**Searching films that contain mercury for a chosen band gap**

This page tracks a search among 11 films that contain mercury. The goal is a band gap of 2.552 eV, give or take 0.100 eV. Candidates are calculated one by one with PBE in VASP 6.6.1.

Earlier calculations give the mean nearest-neighbour distance of each candidate. The table below lists them.

```
candidate        crystal structure                    film  mean nearest-neighbour distance (Å)
BaHgO2(11-20)                 R-3m                   4.2 Å                                2.119
Zn3HgS4(010)                    Cm                   3.9 Å                                2.297
Mg2CdHgTe4(010)                 Cm                   4.7 Å                                2.763
Hg5Te3Se2(100)                Imm2                   6.9 Å                                2.725
Zn4HgTeSe4(100)               Imm2                   4.2 Å                                2.451
Cd2HgTe3(100)                I-4m2                   4.7 Å                                2.789
Zr4CuHg(101)                P4/mmm                  12.4 Å                                2.956
Hg3TeSe2(010)                 Imm2                  13.6 Å                                2.683
MgHg2Te2Se(100)              I-4m2                   4.6 Å                                2.705
MgNi4HgSi2(110)                  –  8 Å, Mg at the surface                                2.415
InCuHg2P2(001)                   –  7 Å, Hg at the surface                                2.827
```

For films that contain mercury, earlier results link mean nearest-neighbour distance and band gap. As the mean nearest-neighbour distance rises, the band gap usually falls. The choice follows that link.

For MgHg2Te2Se(100), the first candidate, we get 1.221 eV. This is too low. So we pick a crystal with a smaller mean nearest-neighbour distance: MgNi4HgSi2(110), at 2.415 Å. It gives 0.000 eV. The result for MgNi4HgSi2(110) does not follow the trend. The mean nearest-neighbour distance is not the only thing that counts. Since the value is too low, we look for a smaller mean nearest-neighbour distance. BaHgO2(11-20) has 2.119 Å. It gives 2.643 eV. This crystal matches the target within the tolerance. The search is done.